The question is at which share of Ge replaced by Zr the lattice parameter a of Pd4SiGe (P-6) equals 6.920 Å, to within 0.030 Å. It is answered by PET-OMAD-S calculations carried out in UPET. Runs are available only at the following settings: 0, 33.3, 66.7 and 100 %.

Run 1, at 66.7 %: 7.219 Å. Since the value exceeds the target and a single point gives no slope, a run at 0 % follows. Result: 6.558 Å. A straight line through the two most recent results crosses the target at approximately 37 %. Calculated at 33.3 %: 6.909 Å. This value lies within the tolerance around the target of 6.920 Å, so the search stops here.